Screening crystals of space group P-62m for a given elastic constant C13

Using SevenNet-0 in SevenNet 0.13.0, the elastic constant C13 is calculated for candidates from a set of 13 crystals of space group P-62m, one after another, until one reaches 154.3 GPa within 6.0 GPa. Values of the mean nearest-neighbour distance for the candidates are known from earlier calculations and are collected below.

\begin{tabular}{lr}
\hline
candidate & mean nearest-neighbour distance (Å) \\
\hline
TiReGe & 2.5760 \\
Co3W3Si2Ge & 2.3852 \\
ThAlRh & 2.8189 \\
Zr3Ga2Cu4 & 2.5551 \\
HfRhSi & 2.5824 \\
ThRb2F6 & 2.4668 \\
CrPtAs & 2.5908 \\
Ti3Co3Si2Ge & 2.4205 \\
Zr6TiTe2 & 2.8986 \\
Ag6Si2B & 2.5446 \\
Zr3Cu4Pb2 & 2.6138 \\
YGaPb & 2.9787 \\
Ta2VN3 & 2.0101 \\
\hline
\end{tabular}

For crystals of space group P-62m, earlier results show a general trend: where the mean nearest-neighbour distance is larger, the elastic constant C13 is mostly lower. This trend guides the choice.

The search begins with CrPtAs, and the calculation gives 117.5 GPa. Since the result is below the target, a crystal with a smaller mean nearest-neighbour distance is chosen next. This is ThRb2F6, whose mean nearest-neighbour distance is 2.4668 Å, and its result is 20.5 GPa. Here the rule of thumb fails: ThRb2F6 moves the result away from the target. The mean nearest-neighbour distance alone cannot predict the outcome, so the search proceeds. Because the last result is too low, the search moves to a crystal with a smaller mean nearest-neighbour distance, namely Ta2VN3 (2.0101 Å). The result is 186.4 GPa. The result lies above the target, so the search turns to Co3W3Si2Ge, whose mean nearest-neighbour distance of 2.3852 Å is larger. Its calculated value is 204.7 GPa. Contrary to the rule of thumb, Co3W3Si2Ge gives a value further from the target. This shows that the mean nearest-neighbour distance does not decide the outcome alone, and the search goes on. Since the result is above the target, a crystal with a larger mean nearest-neighbour distance is chosen next. This is Ti3Co3Si2Ge, whose mean nearest-neighbour distance is 2.4205 Å, and its result is 153.8 GPa. Since this result is within the tolerance of the target value, the search among the candidates is complete.